The task is to find, among 12 crystals that contain zirconium, a crystal with an effective electron mass of 1.04 mₑ, within 0.03 mₑ. Candidates are calculated one at a time with PBEsol in GPAW 26.7.0. The geometries used here had been relaxed with r2SCAN.

For each candidate, the band gap from previous calculations is given in the table below.

```
candidate           structure  band gap (eV)
ZrGeO4                   P2_1          3.223
Zr2SnPb3O9               Amm2          2.668
PbZrO3       cubic perovskite          2.264
BaZr2PbO6                Cmcm          2.915
ZrGeO4                 P4/nbm          3.371
ZrSnS4                    I-4          1.304
ZrSnPb2O6                Pmm2          2.642
ZrGe2SnO6               Fm-3m          1.561
SrZrAl2O6              P4/mmm          1.712
ZrHfSe4                P2_1/m          0.557
ZrTiSnPb3O9                Cm          2.480
ZrHfO4                   P2_1          3.672
```

As a guide, earlier data on crystals that contain zirconium show that the effective electron mass is mostly larger for those whose band gap is larger.

Candidate 1 is ZrHfSe4, and the result is 0.33 mₑ.

The result is too low. The next candidate, ZrTiSnPb3O9, has a larger band gap (2.480 eV) and gives 0.39 mₑ.

The value lies below the target, so ZrHfO4, whose band gap is larger at 3.672 eV, is calculated next. It gives 1.39 mₑ.

A linear estimate based on the last two results points to a band gap of about 3.255 eV, and ZrGeO4 (P2_1), the nearest remaining candidate at 3.223 eV, yields 0.55 mₑ.

A straight line through the last two results puts the target at a band gap of about 3.485 eV. Of the remaining candidates, ZrGeO4 (P4/nbm) comes nearest (3.371 eV) and gives 1.05 mₑ.

The search ends here, since this crystal meets the target within the tolerance.